Screening crystals of two elements by longitudinal speed of sound

Using vdW-DF-cx in SIESTA, we work through 12 crystals of two elements, one at a time, in search of a longitudinal speed of sound of 6.0 km/s within 0.2 km/s. For each candidate, the volume per atom is already known from earlier calculations:

<table>
<tr><th>candidate</th><th>structure</th><th>volume per atom (Å³)</th></tr>
<tr><td>SeS</td><td>C2</td><td>22.5</td></tr>
<tr><td>Mg2Si</td><td>antifluorite</td><td>21.8</td></tr>
<tr><td>GaN</td><td>wurtzite</td><td>11.7</td></tr>
<tr><td>YPb3</td><td>Cu3Au type</td><td>28.3</td></tr>
<tr><td>CdTe</td><td>rock salt</td><td>27.6</td></tr>
<tr><td>TaIr3</td><td>Cu3Au type</td><td>14.8</td></tr>
<tr><td>NaF</td><td>rock salt</td><td>13.1</td></tr>
<tr><td>Rh2Bi</td><td>antifluorite</td><td>19.9</td></tr>
<tr><td>SnTe</td><td>rock salt</td><td>32.2</td></tr>
<tr><td>NaBr</td><td>rock salt</td><td>27.0</td></tr>
<tr><td>ReMo2</td><td>Fmmm</td><td>15.3</td></tr>
<tr><td>Mg2Pb</td><td>antifluorite</td><td>27.3</td></tr>
</table>

Earlier results establish a rule that holds for crystals of two elements: as the volume per atom rises, the longitudinal speed of sound mostly falls. This rule steers the search.

The first candidate is GaN, and its longitudinal speed of sound comes out as 7.4 km/s.

We continue with ReMo2, whose volume per atom is larger at 15.3 Å³, because the last result is too high. This yields 6.0 km/s.

We reach the target with ReMo2, at 6.0 km/s, after two runs.